We want the lattice parameter a of Li3Sb (Fm-3m) to equal 6.6597 Å, within 0.0090 Å. The setting we vary is the share of Sb replaced by Bi. Each run is an r2SCAN calculation in VASP. Only the following settings can be chosen for a run: 0, 25, 50, 75 and 100 %.

Let us start with 25 %. The result is 6.5742 Å. The target is higher than this. With only one run, the direction is unknown. So we also calculate at 75 %, which yields 6.6407 Å. Let us use a straight line through the last two results. It suggests about 89 %. The closest setting we can run is 100 %. The result there is 6.6872 Å. The search ends without a match. The target is 6.6597 Å. It lies between the results for 75 % and 100 %, which are neighbouring settings. Neither result is within the tolerance. 75 % comes closest, with 6.6407 Å. By linear interpolation, the target would be reached at about 85 %.